**Screening crystals that contain titanium for a target minimum direct gap**

The target is a minimum direct gap of 2.13 eV, within 0.06 eV. There are 8 crystals that contain titanium to choose from. Each is calculated in turn with MS2 in GPAW 26.7.0. The structures used here were relaxed with PBE+D3(BJ) before these calculations were made. The following table lists the candidates with their mean atomic mass, known beforehand.

| candidate | structure | mean atomic mass (u) |
|---|---|---|
| ZrHfTiS6 | R3 | 56.66 |
| CaTiCl2O2 | Pmm2 | 31.81 |
| TiSnS4 | P3m1 | 49.14 |
| TiZnCl2O2 | Pmm2 | 36.02 |
| TiPbBr6 | R3 | 91.81 |
| TiCdCl2O2 | Pmm2 | 43.86 |
| TiPbI6 | R3 | 127.06 |
| TiHgCl2O2 | Pmm2 | 58.56 |

We choose candidates using a trend in earlier results for crystals that contain titanium. In these, the minimum direct gap is mostly smaller when the mean atomic mass is higher.

We start with TiPbI6, which gives 1.08 eV. Since the value is too low, we move to a lower mean atomic mass. The candidate is TiPbBr6 (91.81 u), which gives 1.69 eV. A linear estimate from the last two results gives a mean atomic mass of about 66.38 u. The closest remaining candidate is TiHgCl2O2, at 58.56 u. It gives 2.15 eV. The result is close enough to the target of 2.13 eV. This crystal is the answer, found after three runs.